**NbC (rock salt): work function against thickness of a film with (001) faces**

This run series determines the thickness of a film with (001) faces at which the work function of NbC (rock salt) reaches 3.801 eV, within 0.005 eV. Each run is a PBEsol calculation in Quantum ESPRESSO. Only the settings 6.7, 8.9, 11.1 and 13.3 Å are available for runs.

The first run is at 6.7 Å. It gives 3.626 eV.

An extreme setting was used first. Its result is too low. This leaves the settings on one side only. The workflow selects 8.9 Å from them and obtains 3.675 eV.

The value approached the target but did not reach it. The setting is moved further, to 11.1 Å. There the value is 3.791 eV.

More change in the same direction is needed. The next run uses 13.3 Å. It yields 3.804 eV.

This meets the tolerance. The workflow ends the search.